The question considered here is which strain along [100] under uniaxial stress brings the density of HfTiPb2O6 (I4/m) to 9.26 g/cm³, to within 0.01 g/cm³. It is answered by calculations in MACE with MACE-MPA-0. Runs were possible at -3, -1.5, 0, +1.5 and +3 % only, and the discussion below is confined to these settings.

Beginning at 0 %, the first run returns 9.16 g/cm³. At -3 %, the calculation gives 9.27 g/cm³. This setting was selected because the preceding value was too low and because stretching a crystal usually lowers its density.

This meets the target: at -3 %, the value is 9.27 g/cm³, after two runs in total. Between the runs, interpolation gives about -2.73 % as the setting at which the value would be exactly 9.26 g/cm³.